Among 13 films that contain lithium, we look for a surface energy of 1.19 J/m², give or take 0.09 J/m². The candidates are calculated one after another using PET-OMat-S+D3(BJ) in UPET 0.3.1. For each candidate, the mean nearest-neighbour distance is known from earlier calculations and appears below.

```json
[
  {"candidate": "LiAuTe4(010)", "crystal structure": "P2/c", "film": "4.4 Å", "mean nearest-neighbour distance (Å)": 2.6233},
  {"candidate": "BaLiBi(10-10)", "crystal structure": "P-62m", "film": "21.8 Å", "mean nearest-neighbour distance (Å)": 3.2428},
  {"candidate": "LiAg3Cl4(100)", "crystal structure": "C2/m", "film": "19.1 Å", "mean nearest-neighbour distance (Å)": 2.5948},
  {"candidate": "LiNbO3(11-20)", "crystal structure": "R3c", "film": "5.1 Å", "mean nearest-neighbour distance (Å)": 1.8723},
  {"candidate": "Li3Al2GaO6(010)", "crystal structure": "C2/m", "film": "8.5 Å", "mean nearest-neighbour distance (Å)": 1.8907},
  {"candidate": "Li2ScBiS4(010)", "crystal structure": "C2/m", "film": "9.5 Å", "mean nearest-neighbour distance (Å)": 2.4808},
  {"candidate": "LiMgN(101)", "crystal structure": "P4_2/mmc", "film": "8.6 Å", "mean nearest-neighbour distance (Å)": 2.0742},
  {"candidate": "LiPN2(110)", "crystal structure": "I-42d", "film": "6.4 Å", "mean nearest-neighbour distance (Å)": 1.6922},
  {"candidate": "Li2TiO3(010)", "crystal structure": "C2/c", "film": "4.3 Å", "mean nearest-neighbour distance (Å)": 1.9078},
  {"candidate": "LiInTe2(11-20)", "crystal structure": "P3m1", "film": "4.6 Å", "mean nearest-neighbour distance (Å)": 2.7108},
  {"candidate": "LiTaO3(010)", "crystal structure": "Cmcm", "film": "3.8 Å", "mean nearest-neighbour distance (Å)": 1.9144},
  {"candidate": "LiSiNO(100)", "crystal structure": "Pca2_1", "film": "7.8 Å", "mean nearest-neighbour distance (Å)": 1.6882},
  {"candidate": "LiGdSe2(11-20)", "crystal structure": "R-3m", "film": "4.1 Å", "mean nearest-neighbour distance (Å)": 2.5539}
]
```

Earlier results give us a hint for films that contain lithium. Those whose mean nearest-neighbour distance is larger mostly have a surface energy that is lower, so we pick candidates with that in mind.

First up is LiInTe2(11-20). Its surface energy is 0.34 J/m².

With the result below the target, the next choice is LiMgN(101), which has a smaller mean nearest-neighbour distance of 2.0742 Å. Its result is 1.16 J/m².

This is close enough, so the search ends with this crystal after two runs.